Among 9 films that contain hafnium, one was sought with a net spin moment per atom of 0.19 μB, within 0.01 μB. The PBE calculations, run in Quantum ESPRESSO, took one candidate at a time.

For each candidate, the density of states near the Fermi level was known from previous calculations. These values are collected in the following table.

| candidate | crystal structure | film | DOS within 0.2 eV of the Fermi level (states/eV per atom) |
|---|---|---|---|
| Hf2CoNiSi2(110) | – | 8 Å, Ni at the surface | 0.79 |
| HfCoSi(110) | half-Heusler | 4.1 Å | 0.92 |
| HfTi2NbSi4(010) | – | 10 Å, Nb at the surface | 0.68 |
| ZrHfTi2Si4(010) | – | 10 Å, Zr at the surface | 0.64 |
| Hf2CrN3(10-10) | P-3m1 | 5.5 Å | 0.36 |
| Hf2TiVSi4(100) | – | 7 Å, V at the surface | 0.65 |
| HfTi2TaSi4(010) | – | 10 Å, Ta at the surface | 0.68 |
| Zr3Hf2Fe(11-20) | – | 10 Å, Fe at the surface | 1.13 |
| Sr2HfRuO6(100) | I4/m | 11.4 Å | 0.21 |

For films that contain hafnium, earlier results suggested that a higher density of states near the Fermi level usually meant a smaller net spin moment per atom, so the search followed that lead.

1. The calculation for Hf2CoNiSi2(110), the first candidate, gave 0.01 μB.
2. The value was too low, pointing to a lower density of states near the Fermi level. The next candidate, Sr2HfRuO6(100) with 0.21 states/eV per atom, gave 0.20 μB.

This settled it: Sr2HfRuO6(100) reached 0.20 μB, meeting the target of 0.19 μB after two runs.